How the volume per atom of Si2GeN4 (Pm) depends on strain along [100] under uniaxial stress

At what strain along [100] under uniaxial stress does the volume per atom of Si2GeN4 (Pm) come to 10.926 Å³, to within 0.010 Å³? I looked for it with SevenNet-0+D3(BJ), run in SevenNet. The settings available to me are -3, -1.5, 0, +1.5 and +3 %, and nothing in between.

At 0 %, the first result is 11.063 Å³. The current value is too high. The relevant fact here is that stretching a crystal usually gives it more volume. Following it, the next setting is −1.5 %. That run gives 10.992 Å³. From the last two runs, a linear estimate gives about −2.9 %. The closest available choice is −3 %. The result there is 10.921 Å³. This is close enough to 10.926 Å³. The search ends after three runs.

Here are all the runs, in the order I made them.

| strain (%) | volume per atom (Å³) |
|---|---|
| 0 | 11.063 |
| −1.5 | 10.992 |
| −3 | 10.921 |